There are 8 crystals of space group I4_1/amd that contain nitrogen. We need one with a density of 10.83 g/cm³ within 0.20 g/cm³. Each candidate is run separately with PET-OMAD-S in UPET 0.3.1.

The mean atomic mass of each candidate is already known:

| candidate | mean atomic mass (u) |
|---|---|
| TiTaN2 | 64.2 |
| ScInN2 | 46.9 |
| W2N | 127.2 |
| Ru2N | 72.0 |
| ScGaN2 | 35.7 |
| NbSiN2 | 37.3 |
| MgHfN2 | 57.7 |
| YScN2 | 40.5 |

Earlier results for crystals of space group I4_1/amd that contain nitrogen show that a higher mean atomic mass mostly goes with a higher density. This guides the choice.

Start: ScGaN2, with a density of 5.70 g/cm³. The result is below target. We move to a higher mean atomic mass and pick Ru2N (72.0 u). Result: 10.85 g/cm³. That matches the target of 10.83 g/cm³. This is the crystal sought.